# Search over biaxial strain in the (001) plane for a target volume per atom of HfSiO4 (Cmmm)

Search over biaxial strain in the (001) plane for HfSiO4 (Cmmm). Target volume per atom: 9.725 Å³ within 0.020 Å³. Each run is a PET-OMAD-S calculation in UPET. Calculations can be done for -3, -2, -1 and 0 % and for no other settings.

The search starts at -1 %, which gives 9.967 Å³.
Current value: too high. Since stretching a crystal usually gives it more volume, the search moves toward -2 %. The run at -2 % gives 9.838 Å³.
The last two points on a straight line give about -2.9 % for the target. The run goes to -3 %, the nearest option, and gives 9.713 Å³.
This lies within the tolerance. The search ends.